The search covers 13 crystals that contain bismuth, of which one with a minimum direct gap of 1.780 eV, to within 0.100 eV, is required. Each candidate is calculated individually with PBE in Elk. Known values of the mean atomic mass for all candidates are collected in the table below.

```
candidate     structure  mean atomic mass (u)
NaBiI2F2           P4mm                    87
LaGa2BiO6        P4/mmm                    58
ScNiBi     half-Heusler                   104
CsBiO2             R-3m                    93
Ca3BiN            Pm-3m                    69
GaBiO3             R-3c                    65
AgBiSe2            P3m1                   119
NaBiCl2F2          P4mm                    57
V2MnCoBi2           R3m                   106
LuBi2ClO4        P4/mmm                    87
KBiO2              R-3m                    70
BiF3              Fm-3m                    66
CuBiSeO          P4/nmm                    92
```

The choice is guided by a trend in earlier results for crystals that contain bismuth: those with a higher mean atomic mass mostly show a smaller minimum direct gap. The search begins with NaBiCl2F2, whose minimum direct gap is calculated to be 2.748 eV. The result lies above the target. A candidate with a higher mean atomic mass is therefore selected, namely KBiO2, at 70 u, and its calculation yields 1.724 eV. This crystal thus satisfies the criterion, and the search ends here.